Searching crystals that contain aluminium for a target bulk modulus

This section searches 10 crystals that contain aluminium for a bulk modulus of 170 GPa, with a tolerance of 4 GPa. Each candidate is calculated in turn with PBEsol using the unnamed plane-wave code.

For each candidate, the shortest interatomic distance is known from earlier calculations and is given below.

| candidate | structure | shortest distance (Å) |
|---|---|---|
| Cr2AlB2 | Cmmm | 1.75 |
| AlRh | CsCl type | 2.57 |
| Al12W | Im-3 | 2.71 |
| Nb2AlC | P6_3/mmc | 2.17 |
| Nb3Al | Pm-3n | 2.57 |
| TiAl2 | Cmmm | 2.70 |
| MgAl2O4 | spinel | 1.92 |
| Ti4AlN3 | P6_3/mmc | 2.05 |
| TiAl3 | I4/mmm | 2.70 |
| Ti3Al | P6_3/mmc | 2.79 |

For crystals that contain aluminium, earlier results indicate that the shortest interatomic distance and the bulk modulus mostly move in opposite directions: a larger shortest interatomic distance tends to accompany a smaller value of bulk modulus. The choice of candidates follows this. Starting with Ti4AlN3, the bulk modulus is found to be 211 GPa. This result is too high, so the next candidate has a larger shortest interatomic distance: Nb2AlC, with 2.17 Å. It gives 183 GPa. To bring the value down, the next candidate is Nb3Al, with a larger shortest interatomic distance of 2.57 Å. Its result is 171 GPa. The crystal therefore meets the requirement, and no further candidate is examined.